### The density of crystals of space group Pm that contain sulfur: a targeted search

The question addressed here is which of 14 crystals of space group Pm that contain sulfur reaches a density of 7.71 g/cm³, allowing a deviation of 0.10 g/cm³. Candidates were calculated singly with PBE+D3(BJ) in VASP.

Each candidate is listed below together with its known mean atomic mass.

| candidate | mean atomic mass (u) |
|---|---|
| TaPt3Se6S2 | 108.68 |
| Ta2W2Se3S5 | 93.90 |
| Nb2W2Te3S5 | 91.38 |
| Zr4SeS7 | 55.69 |
| Sb4TeSeS2I4 | 105.44 |
| Ti4Te3SeS4 | 65.12 |
| Bi4S4BrCl3 | 95.87 |
| WMo3Te2S6 | 76.60 |
| Sb4Te2SeS3 | 91.74 |
| NbMo3Se5S3 | 72.65 |
| ZrSn3Se5S3 | 78.20 |
| Nb3MoTe3Se2S3 | 84.30 |
| ZrHfTaNbS8 | 66.67 |
| Mo4Te6SeS | 105.04 |

The selection is guided by earlier results for crystals of space group Pm that contain sulfur: in these, a higher mean atomic mass mostly goes with a higher density.

The first candidate is NbMo3Se5S3, whose density comes out as 6.31 g/cm³.

As the result falls short of the target, the search moves to a higher mean atomic mass. The next candidate, Nb2W2Te3S5 (91.38 u), yields 7.24 g/cm³.

Linear estimate from the last two results: a mean atomic mass of about 100.85 u. The closest remaining candidate is Mo4Te6SeS, at 105.04 u. It gives 7.72 g/cm³.

The result falls within the tolerance, so this crystal is the one that was looked for, and the search ends after three runs.